Among 15 crystals of space group I-42m, one with a band gap of 1.76 eV, to within 0.10 eV, is sought. Each candidate is calculated in turn with LDA in GPAW. Earlier calculations provide the volume per atom of all candidates. They are listed here.

\begin{tabular}{lr}
\hline
candidate & volume per atom (Å³) \\
\hline
AlIn3Sb4 & 31.92 \\
LuScAl2O6 & 9.32 \\
Na2SrGeS4 & 22.56 \\
In4SbP3 & 26.57 \\
Al4GeSb2Se & 25.74 \\
Ag2HgSiTe4 & 29.43 \\
Mg2AlCuTe4 & 28.96 \\
Ga4GeSb2Se & 25.40 \\
In4GeSb2Se & 30.72 \\
KLaZr2O6 & 13.21 \\
Cu3AsSe4 & 20.41 \\
Rb2GaInSe4 & 27.04 \\
SrTi2PbO6 & 11.61 \\
ZnCu2SiTe4 & 25.07 \\
SrLi2GeS4 & 19.77 \\
\hline
\end{tabular}

Earlier results for crystals of space group I-42m show that those with a larger volume per atom mostly have a smaller band gap. This trend guided the choice of candidates.

ZnCu2SiTe4 comes first and gives a band gap of 0.19 eV. With the value too low, the next candidate is KLaZr2O6, with a smaller volume per atom (13.21 Å³). It yields 3.82 eV. A straight line through the last two results puts the target at a volume per atom of about 19.94 Å³. SrLi2GeS4 comes nearest among those left, at 19.77 Å³, and gives 1.85 eV. This is the crystal sought. The search took three runs.